This example searches 9 crystals with the spinel structure for a minimum direct gap of 3.94 eV, within 0.10 eV. Using GPAW with PBE0@PBE, we calculate the candidates one by one. The crystal structures were relaxed beforehand with PBEsol, a different method from the one used for these values.

The mean atomic mass is already known for every candidate and is listed in the table below.

```
candidate  mean atomic mass (u)
MgAl2O4                   20.32
MgAl2Se4                  56.31
MgAl2S4                   29.50
ZnIn2O4                   51.29
ZnGa2O4                   38.40
CdAl2O4                   32.91
ZnAl2O4                   26.19
MgGa2O4                   32.54
Ga2CdO4                   45.12
```

Earlier results for crystals with the spinel structure show that those with a higher mean atomic mass mostly have a smaller minimum direct gap, and this guides the choice of candidates.

The search starts with MgGa2O4, which gives 5.79 eV.

Too high. Ga2CdO4, with a higher mean atomic mass of 45.12 u, comes next. It yields 4.01 eV.

This matches the target within the tolerance, so this crystal is the one we were looking for.